In this exercise we look for the pressure at which I (I4/mmm) has a lattice parameter a of 3.12 Å, within 0.01 Å. The calculations are done with rev-vdW-DF2 in VASP 6.6.1. The setting cannot be varied freely here, because results can be obtained at 0, 2, 4 and 6 GPa and at no other values.

The first run, at 0 GPa, gives 3.22 Å. At this stage the value is too high. It is known that pressure usually shortens the lattice parameters, and so the setting 4 GPa should bring the value closer to the target. The run gives 3.15 Å. The straight line through the two latest runs meets the target at about 5.7 GPa. Taking the nearest available setting, 6 GPa, we find 3.12 Å. Since this is close enough to the target of 3.12 Å, no further runs are needed.

All of the runs described above appear in the following table, kept in their original order.

| pressure (GPa) | a (Å) |
|---|---|
| 0 | 3.22 |
| 4 | 3.15 |
| 6 | 3.12 |